NbP (I4_1md): volume per atom against biaxial strain in the (100) plane

Search for the biaxial strain in the (100) plane that brings the volume per atom of NbP (I4_1md) to 15.46 Å³, within 0.03 Å³, using PBEsol calculations in GPAW. Possible settings for the runs: -0.75, 0, +0.75 and +1.5 % only.

Starting at 0 % gives 15.54 Å³.

-0.75 % next, because the value is too high and stretching a crystal usually gives it more volume. Result: 15.41 Å³. Neither -0.75 % nor 0 % is within tolerance, though the target (15.46 Å³) lies between their results and the two are neighbouring settings. The closer of the two is -0.75 %, with 15.41 Å³. By straight-line interpolation the target would be reached near -0.46 %.